Finding the pressure that gives TiPtGe (half-Heusler) a target density

At which pressure does the density of TiPtGe (half-Heusler) come to 10.464 g/cm³, within 0.030 g/cm³? To answer this, PET-OMAD-S calculations are run in UPET at several settings. Runs are available only at the following settings: 0, 3, 6 and 12 GPa.

The search starts at 0 GPa, where the result is 10.117 g/cm³. The current result is too low. Since pressure raises the density, the next setting is chosen on the side that corrects this, which is 3 GPa. It gives 10.306 g/cm³.

A straight line through the last two runs reaches the target at about 5.5 GPa. The nearest available setting is 6 GPa, which gives 10.478 g/cm³. That is close enough to the target of 10.464 g/cm³, and the search stops after three runs.